### A target minimum direct gap: choosing among crystals that contain germanium

Here the search runs over crystals, not settings: 11 crystals that contain germanium, each calculated in turn with r2SCAN in GPAW, until one has a minimum direct gap of 1.36 eV within 0.10 eV. Before these calculations, the structures had been relaxed with a different method, rev-vdW-DF2. For guidance we use the mean atomic mass, which is known for all candidates:

| candidate | structure | mean atomic mass (u) |
|---|---|---|
| GeSnSeS | Pm | 76 |
| Ge2SeS | Pmn2_1 | 64 |
| GeSnF4 | P4/nmm | 45 |
| GeSnO2 | Cmc2_1 | 56 |
| GeBiSb3S7 | P3m1 | 73 |
| GeF2 | Pnma | 37 |
| GeSnO2 | P4/nmm | 56 |
| GeS | Pnma | 52 |
| Sc2Ge2Se5 | P-3m1 | 70 |
| GeBiSb3Te7 | P3m1 | 128 |
| GeSnS2 | Cmc2_1 | 64 |

For crystals that contain germanium, earlier results suggest that the minimum direct gap is mostly smaller when the mean atomic mass is higher. We let this guide the search.

The calculation for Sc2Ge2Se5, the first candidate, gives 0.99 eV. That is too low, so the next crystal should have a lower mean atomic mass: Ge2SeS, with 64 u. It gives 1.28 eV. So this is the crystal we wanted, found after two runs.